Among 10 crystals of space group Pmm2, we search for a transverse speed of sound of 4.45 km/s, with a tolerance of 0.07 km/s. The transverse speed of sound is calculated for one candidate after another, with PET-OMat-S in UPET. The following table lists the mean atomic mass of the candidates, which is already known.

```
candidate    mean atomic mass (u)
CoCu3                       62.39
Co4Ni3Cu5                   60.80
Ti2NbMoSi8                  42.44
CoNiCu2                     61.18
ZnNiCuPt                    95.67
V2SnPbH2                    71.64
ZrNb3N4                     53.25
In4SbAs3                   100.73
AlBAsN                      31.68
TaNb3Sb2As2                106.63
```

I used a trend from earlier results for crystals of space group Pmm2. In these, a higher mean atomic mass mostly comes with a lower transverse speed of sound.

The search begins with TaNb3Sb2As2. Its transverse speed of sound is 2.80 km/s.

The result is below the target. The next candidate should have a lower mean atomic mass. We choose ZrNb3N4, at 53.25 u. It gives 4.42 km/s.

With 4.42 km/s, ZrNb3N4 meets the target. The search took two runs in total.